The question here is which biaxial strain in the (0001) plane brings the minimum direct gap of GaInSeS (P3m1) to 0.72 eV, within 0.04 eV. We answer it with LDA calculations in CP2K. For the geometry, an earlier relaxation with PBE+D3(BJ) was used. The choice is limited to the settings that can actually be calculated, namely -3, -1.5, 0 and +1.5 %.

A first calculation at 0 % yields 0.44 eV. Since the result falls short and one run says nothing about the direction, we try -1.5 %, which gives 0.72 eV. This meets the target of 0.72 eV within the tolerance, so no further runs are needed. In all, the search took two runs.